Calculations with optB86b-vdW, run in VASP 6.6.1, are used to find the biaxial strain in the (001) plane at which BeIBr (Ima2) has a minimum direct gap of 4.49 eV to within 0.01 eV. The geometries used were relaxed with r2SCAN+D3(BJ) in advance. Only the following settings can be calculated: -3.6, -2.4, -1.2 and 0 %.

First run: 4.55 eV at 0 %. The search began at one end of the range, where the value came out too high. Moving to the only side left, -1.2 % gives 4.49 eV. That is close enough to 4.49 eV, and the search finishes here.